Finding a suitable longitudinal speed of sound among crystals that contain oxygen

This example searches 13 crystals that contain oxygen for a longitudinal speed of sound of 6.441 km/s, within 0.050 km/s. Using SevenNet 0.13.0 with SevenNet-l3i5+D3(BJ), we calculate the candidates one by one. The table below gives the known mean atomic mass of each candidate.

```
candidate       structure  mean atomic mass (u)
ScInO3                 Cm                    42
ScIn3O6               R32                    49
Ge3SnBi4O14          R-3m                    63
Sr3TaGa3Si2O14       P321                    41
Sc2AsPO8            I-4m2                    27
Mg2Ga2O5           P2_1/m                    30
RbHf2AlSO5           Pmmm                    58
HfTiPb2O6            P4mm                    74
Sc3SbO6                R3                    35
Cd4SiGeO8            P2/m                    48
Ba3HfTi2O9           Amm2                    55
ScAlCu2O4           P-3m1                    33
Ba3HfSn2O9          P-3m1                    65
```

The choice is guided by earlier results for crystals that contain oxygen. In these, a higher mean atomic mass mostly comes with a lower longitudinal speed of sound. We begin with ScInO3. Its longitudinal speed of sound comes out as 5.960 km/s. That is too low, so the next candidate should have a lower mean atomic mass: ScAlCu2O4, at 33 u. It gives 6.803 km/s. Joining the last two results with a straight line points to a mean atomic mass near 37 u. The closest remaining candidate is Sc3SbO6, at 35 u, which yields 6.413 km/s. That is close enough to 6.441 km/s, and the search ends with this crystal.